## Search for a given effective hole mass among crystals that contain mercury

The target is an effective hole mass of 0.194 mₑ, within 0.030 mₑ, among 8 crystals that contain mercury. Each candidate is calculated in turn with PBE, using Quantum ESPRESSO.

The table lists the minimum direct gap for each candidate, known from earlier calculations.

| candidate | minimum direct gap (eV) |
|---|---|
| Be3HgS4 (Cm) | 1.79 |
| Ba2ZnHgO4 (P2) | 1.74 |
| MgHgS2 (R3m) | 0.69 |
| HgPbS2 (P-4m2) | 1.00 |
| K2Hg3Ge2Se8 (C2) | 1.39 |
| BeCd2HgSe4 (Pm) | 0.44 |
| Mg2CdHgTe4 (Cm) | 0.88 |
| ZnCdHgS3 (Cm) | 0.60 |

The choice is guided by earlier results for crystals that contain mercury: those with a larger minimum direct gap mostly have a larger effective hole mass.

A first calculation, for Ba2ZnHgO4, yields 4.907 mₑ.

With the result too high, BeCd2HgSe4 is chosen for its smaller minimum direct gap of 0.44 eV. It returns 0.151 mₑ.

From a linear estimate the target lies near a minimum direct gap of 0.45 eV. Among the candidates left, ZnCdHgS3 at 0.60 eV is closest. It returns 0.209 mₑ.

With this result, the crystal sought has been found, and the search stops after three runs.